Determination of the biaxial strain in the (10-10) plane that sets the band gap of LiTaO3 (R3c)

Target: a band gap of 3.66 eV for LiTaO3 (R3c), within 0.01 eV. Variable: biaxial strain in the (10-10) plane. Method: PBEsol in the unnamed plane-wave code. The available settings are restricted to -1.6, -0.8, 0, +0.8 and +1.6 %.

The first run, at 0 %, gives 3.79 eV.

Since the value is too high and its dependence on the setting is not yet known, a second run is made at +0.8 %. It gives 3.72 eV.

By a linear estimate through the last two points, the target lies at about +1.49 %. The next run uses +1.6 % and yields 3.67 eV.

The result matches 3.66 eV within the tolerance. The search ends here.